Finding the biaxial strain in the (100) plane at which Ba3Ti2SnO9 (P4/mmm) has the required mean nearest-neighbour distance

CHGNet 0.3.0 calculations in the chgnet package are used to find at which biaxial strain in the (100) plane the mean nearest-neighbour distance of Ba3Ti2SnO9 (P4/mmm) equals 2.1860 Å, within 0.0009 Å. The accessible settings are limited to -1, -0.5, 0, +0.5 and +1 %, and no intermediate values can be run.

A first run at -1 % yields 2.1721 Å. So far the result is too low, and stretching a crystal usually moves its atoms apart. This points to -0.5 % as the next setting, which yields 2.1786 Å. The last two runs, joined by a straight line, put the target near +0.07 %. 0 % is the closest available setting and gives 2.1854 Å. This meets the target of 2.1860 Å within the tolerance, and no further runs are needed after three runs.